A survey of crystals that contain aluminium for a chosen minimum direct gap

Calculations with revPBE+D3(BJ) in SIESTA are used to identify which of 10 crystals that contain aluminium reaches a minimum direct gap of 0.54 eV, within 0.10 eV, by taking the candidates one at a time. Before these calculations, the crystal structures had been relaxed with a different method, namely PBEsol. The following table gives the known mean atomic mass of each candidate.

| candidate | mean atomic mass (u) |
|---|---|
| InAlN2 (R3m) | 42.5 |
| AlGa2AsP2 (Cm) | 50.5 |
| Al3In2As5 (R3m) | 68.5 |
| GaAlSb2 (R3m) | 85.1 |
| AlGaInN3 (P2_1) | 42.3 |
| ZnAl2O4 (spinel) | 26.2 |
| Al3In2As2P3 (R3m) | 55.3 |
| LiAlO2 (P4_12_12) | 16.5 |
| AlB2N3 (P3m1) | 15.1 |
| GaAlAs2 (Cm) | 61.6 |

The choice of candidates is guided by what earlier results show for crystals that contain aluminium, namely that those with a higher mean atomic mass mostly have a smaller minimum direct gap. For the first candidate, Al3In2As2P3, the minimum direct gap is found to be 1.70 eV. Since the value lies above the target, we turn to a crystal with a higher mean atomic mass, namely Al3In2As5 with 68.5 u, and obtain 0.99 eV. A linear estimate from the last two results places the target at a mean atomic mass of roughly 76.9 u. Among those left, GaAlSb2, with 85.1 u, is nearest, and its result is 0.55 eV. This is within the tolerance around the target of 0.54 eV, so the crystal sought has been found.